The task here is to find the biaxial strain in the (001) plane that brings the volume per atom of W4Se3S5 (Pm) to 17.81 Å³, with a tolerance of 0.03 Å³. The answer comes from calculations with GFN1-xTB using tblite. Calculations are available only at the following settings: -1, -0.5, 0, +0.5 and +1 %.

We start at 0 % and obtain 17.65 Å³. The value so far is too low. Since stretching a crystal usually gives it more volume, the next setting should lie on the side this indicates, so we try +0.5 %. It gives 17.80 Å³. That is close enough to 17.81 Å³, and the search stops after two runs.